Which strain along [110] under uniaxial stress gives AlCo (CsCl type) a volume per atom of 11.982 Å³ within 0.007 Å³? Runs with BLYP in VASP answer this. Only the settings 0, +0.75, +1.5 and +2.25 % are available for runs.

The first run, at +1.5 %, gives 12.032 Å³. Current value: too high. Because stretching a crystal usually gives it more volume, the search moves to 0 % and obtains 11.935 Å³. A straight line through the last two results points to about +0.73 %. The nearest setting, +0.75 %, gives 11.983 Å³. That matches 11.982 Å³ within tolerance, and the search stops here, after three runs.

Each run above, listed in sequence:

| strain (%) | volume per atom (Å³) |
|---|---|
| 1.5 | 12.032 |
| 0 | 11.935 |
| 0.75 | 11.983 |